At which biaxial strain in the (110) plane does SnPb4Se2S3 (I4/mmm) have a band gap of 0.430 eV, to within 0.009 eV? Calculations with r2SCAN in VASP are used to answer this. For now, the runs are limited to the settings 0, +1.2, +2.4 and +3.6 %.

The search begins at 0 %, which gives 0.362 eV. Too low at the extreme setting means the remaining settings are all on one side. The next run uses +1.2 % and returns 0.427 eV. Being within the tolerance, this result concludes the search.